### Which of the point defects in crystals that contain iodine has the target maximum gap near the Fermi level?

This search covers 8 point defects in crystals that contain iodine. The goal is a maximum gap near the Fermi level of 2.013 eV within 0.080 eV, and we calculate candidates one at a time using PBEsol in the unnamed plane-wave code.

We already have the distance to the site's neighbours for all candidates from earlier calculations. Here they are:

| candidate | crystal structure | defect | mean distance to neighbours (Å) |
|---|---|---|---|
| Ag2IBrO8 | I-4 | 25% Cd | 2.50 |
| TlAg2I3 | Cmcm | Cl-doped, cell of 24 atoms | 2.53 |
| BaScIO2 | Cmcm | Se-doped, cell of 30 atoms | 3.94 |
| K3I2Cl | P-3m1 | S-doped, cell of 24 atoms | 3.31 |
| MgI2 | – | Zn-doped, sheet, cell of 36 atoms | 2.84 |
| LaBi2IO4 | P4/mmm | Pb-doped, cell of 32 atoms | 2.36 |
| BaSrIClF2 | Pm | 25% Te | 3.44 |
| Mg2AsI | P3m1 | Li-doped, −0.75% biaxial strain in the (0001) plane, cell of 36 atoms | 2.47 |

Past results for point defects in crystals that contain iodine point the way: a larger distance to the site's neighbours has mostly come with a larger maximum gap near the Fermi level, and the choice follows from that.

First up is BaSrIClF2 with 25% Te, with a maximum gap near the Fermi level of 2.851 eV. The value lies above the target, and Zn-doped MgI2, whose distance to the site's neighbours of 2.84 Å is smaller, is tried next. The result is 2.821 eV. Being too high, this points towards a smaller distance to the site's neighbours. The candidate Li-doped Mg2AsI, with a distance to the site's neighbours of 2.47 Å, gives 0.732 eV. A linear estimate based on the last two results gives a distance to the site's neighbours of roughly 2.70 Å. Among those left, Cl-doped TlAg2I3 is closest at 2.53 Å. Its result is 2.068 eV. With that, the crystal we were after is found, after four runs.